Search among films that contain iron for a specified maximum atomic spin moment

A crystal with a maximum atomic spin moment of 2.7 μB, within 0.1 μB, was searched for among 14 films that contain iron. To this end, the maximum atomic spin moment was computed with the unnamed plane-wave code, using PBE, for one candidate at a time.

The following table lists the candidates together with their mean nearest-neighbour distance, taken from earlier calculations.

| candidate | crystal structure | film | mean nearest-neighbour distance (Å) |
|---|---|---|---|
| Fe3Co2(0001) | R-3m | 4.1 Å | 2.30 |
| FeCu4(10-11) | R-3m | 4.4 Å | 2.45 |
| Fe2CoNi(100) | Imm2 | 7.4 Å | 2.41 |
| FeNiB2(100) | I-4m2 | 4.4 Å | 1.92 |
| Mn3Fe3Si4Ge8(100) | – | 9 Å, Si at the surface | 2.38 |
| FeCo3B2(110) | Fmm2 | 5.5 Å | 2.04 |
| Fe3Co2B5(010) | – | 7 Å, Co at the surface | 1.92 |
| Fe3Ge(111) | Cu3Au type | 8.4 Å | 2.52 |
| Fe3Co2Pt(010) | Cmmm | 17.5 Å | 2.50 |
| NaFeO2(11-20) | R-3m | 6.1 Å | 1.92 |
| Fe2NiRu(110) | P4/mmm | 4.2 Å | 2.45 |
| Fe3Co2Ni(11-20) | P-3m1 | 8.0 Å | 2.42 |
| MnFeGe4(100) | I422 | 11.9 Å | 2.45 |
| Fe2NiPt(010) | C2/m | 4.0 Å | 2.45 |

For films that contain iron, earlier results indicate that the maximum atomic spin moment is mostly larger when the mean nearest-neighbour distance is larger. This relation was applied in selecting the candidates.

The search was started with Fe2NiRu(110), giving 3.0 μB.

A crystal with a smaller mean nearest-neighbour distance was required, since the result was too high. For Fe3Co2(0001), with 2.30 Å, the calculation yielded 2.7 μB.

This crystal matches the target of 2.7 μB within the tolerance and was accordingly taken as the result of the search.